The task was to find, by calculation with PET-MAD-S 1.6 in UPET 0.3.1, the pressure at which In8Te6SeS (Cmm2) has a mean nearest-neighbour distance of 2.907 Å within 0.003 Å. I should say that runs are possible at 0, 1.5, 3 and 4.5 GPa and at nothing in between.

At 4.5 GPa, the first calculation gave 2.844 Å. Up to now the value is too low. It is known that pressure usually brings the atoms closer together. Following that, the search moves on to 3 GPa, where the result is 2.861 Å. The linear estimate from the two latest runs is about -1.1 GPa. At 0 GPa, the nearest setting available, the result was 2.908 Å. This result is close enough to 2.907 Å, so no further runs are needed. The search took three runs in total.